The pressure at which LiBr (wurtzite) reaches a target mean nearest-neighbour distance

Which pressure yields a mean nearest-neighbour distance of 2.3876 Å (within 0.0060 Å) for LiBr (wurtzite)? We answer with PBEsol calculations in Quantum ESPRESSO 7.5. Runs are possible at 0, 1.5, 3 and 4.5 GPa, and at no other setting.

The first run, at 3 GPa, gives 2.4196 Å. We know that pressure usually brings the atoms closer together. With the current value too high, this points to 4.5 GPa, which yields 2.3860 Å. This matches the target 2.3876 Å within the tolerance, so no further run is needed. The search uses two runs.